# ZrV5CN5 (P3m1): setting the density by adjusting the biaxial strain in the (0001) plane

To find the biaxial strain in the (0001) plane at which ZrV5CN5 (P3m1) has a density of 6.221 g/cm³ (within 0.010 g/cm³), I did a series of PET-OMat-S runs with UPET. I should mention that I'm limited to -1, 0, +1 and +2 %, and runs at any other setting aren't possible.

A first calculation at 0 % came out at 6.394 g/cm³.
So far the value had come out too high. As stretching a crystal usually lowers its density, the sensible next step was +1 %, and that run gave 6.302 g/cm³.
Fitting a straight line to the last two runs points to about +1.9 %. The run at +2 %, as close to that as the settings allow, gave 6.215 g/cm³.
That falls within the tolerance, so no further runs were needed.